Finding the biaxial strain in the (11-20) plane that gives BaAgBi (P6_3/mmc) a chosen in-plane stress

We want the in-plane stress of BaAgBi (P6_3/mmc) to come to −2.54 GPa, within 0.20 GPa, and ask which biaxial strain in the (11-20) plane achieves this. The answer comes from PBEsol calculations in VASP 6.6.1. We can carry out runs at -3, -1.5, +1.5 and +3 % and at no other settings.

The search opens with a run at +3 %, which gives 1.95 GPa.

So far the value is too high. Physics gives a clear hint here: more stretching needs more tensile stress. Following that hint, we move to +1.5 % and obtain 1.04 GPa.

A straight line through the last two runs reaches the target at about −4.4 %. The nearest setting available is −3 %, which gives −2.50 GPa.

This result lies within the tolerance, which completes the search.

All of these runs are gathered in the table that follows, listed in the order in which they were done.

```
strain (%)	in-plane stress (GPa)
3	1.95
1.5	1.04
-3	-2.50
```